To establish the biaxial strain in the (100) plane that gives Al2GaN3 (I4/mmm) a density of 5.49 g/cm³ (tolerance 0.01 g/cm³), a series of PBEsol calculations was performed with ABINIT. Runs are available at -2.25, -1.5, -0.75 and 0 % and at no other settings.

The search started at 0 %, where the value obtained was 5.29 g/cm³.
The current result was too low, and given that stretching a crystal usually lowers its density, the appropriate next setting was -1.5 %. This run returned 5.42 g/cm³.
A linear estimate based on the last two runs places the target near -2.31 %. We therefore calculated at -2.25 %, the closest available setting, and obtained 5.49 g/cm³.
The result is within the tolerance, and no further runs were needed. In total the search took three runs.

All of the runs discussed so far are collected in the following table, in the sequence in which they were performed.

```
strain (%),density (g/cm³)
0,5.29
-1.5,5.42
-2.25,5.49
```